The band gap of AlGaS3 (Cm) is to be brought to 0.912 eV, within 0.050 eV, by choosing the share of S replaced by Se. PBE calculations in CP2K 2026.2 are used. The calculations used structures relaxed beforehand with PBEsol. Calculations are available only at 0, 33.3, 50, 83.3 and 100 %.

The first run, at 33.3 %, gives 1.060 eV. The value is above the target. The direction is not yet known, so a second run follows at 50 %. The result is 0.821 eV. Neither 33.3 % nor 50 % gives a result within the tolerance, although the target of 0.912 eV lies between them. They are neighbouring settings. The closer value, 0.821 eV, belongs to 50 %. A straight line between the two results reaches the target at about 44 %.